We ask at which shear strain ε_xy the shortest interatomic distance of Li (bcc) reaches 2.941 Å within 0.002 Å, and answer this with PBE calculations in the unnamed plane-wave code. We compute this quantity only at 0, +0.57, +1.14 and +1.71 %.

Starting at +0.57 %, we obtain a value of 2.964 Å. This lies above the target, and one point cannot show how the value changes, so a second run follows at 0 %. It gives 2.975 Å. A linear estimate from the last two runs puts the target near +1.76 %, so we run at +1.71 %, the closest available setting, and obtain 2.941 Å. The result meets the tolerance, and no further runs are needed.